Tuning the volume per atom of Mg2Sn (Fm-3m) by biaxial strain in the plane normal to [111]

At which biaxial strain in the plane normal to [111] does the volume per atom of Mg2Sn (Fm-3m) equal 26.6 Å³, within 0.1 Å³? PBEsol calculations in the unnamed plane-wave code are used to answer this. Runs are available at -0.53, 0, +2.64 and +3.52 % and at no intermediate or further settings.

Starting at 0 %, the calculated value is 25.6 Å³.
So far the result is too low. From physics, stretching a crystal usually gives it more volume. Accordingly, +2.64 % was run next, and it gave 26.6 Å³.
The result is within the tolerance, which ends the search. In total, two runs were needed.